For YGaN2 (P3m1), the question was at which biaxial strain in the (11-20) plane its volume per atom would equal 14.42 Å³, to within 0.01 Å³. Runs with PBEsol in Quantum ESPRESSO 7.5 were made to answer it. The calculations were restricted to the settings -2.25, -1.5, -0.75 and 0 %, and no other values were accessible.

A first run was made at 0 % and gave 14.61 Å³. At this stage the result was too high. It is known that stretching a crystal usually gives it more volume, so the search moved to −0.75 %. There the value was 14.51 Å³. A straight line through the last two runs reached the target at about −1.43 %. The nearest available setting was −1.5 %, which gave 14.42 Å³. The search was therefore finished, having reached 14.42 Å³ within the tolerance.

The table below collects every run from this section, in the order in which they were performed.

```
strain (%)  volume per atom (Å³)
0                          14.61
−0.75                      14.51
−1.5                       14.42
```